This section determines the share of Ni replaced by Co at which FeNi3 (Cu3Au type) attains a transverse speed of sound of 3.06 km/s, within 0.02 km/s, using PET-OMat-S calculations carried out in UPET. Calculations are available at 0, 33.3, 66.7 and 100 % and at no other settings.

We begin at 33.3 %, where the calculation yields 3.24 km/s. Too high as it stands, the result leaves open which direction to take, so a second calculation follows at 100 %. It yields 2.95 km/s. A linear estimate from the last two results puts the target near 75 %. The closest setting that can be used is 66.7 %, where the result is 3.07 km/s. Here the result agrees with the target of 3.06 km/s to within the tolerance, and the search closes after three runs.